## Target volume per atom of W2TeSeS2 (P3m1): search over biaxial strain in the (0001) plane

Sought: the biaxial strain in the (0001) plane at which W2TeSeS2 (P3m1) has a volume per atom of 19.93 Å³, within 0.04 Å³. Calculated with MACE-MPA-0+D3(BJ) in MACE. The settings open to calculation are -3, -2, -1 and 0 %, and no others.

Starting at −3 % gives 19.32 Å³. The current value is too low. It is known that stretching a crystal usually gives it more volume. The next setting is therefore −1 %, giving 19.91 Å³. This is within the tolerance. The search is complete after two runs.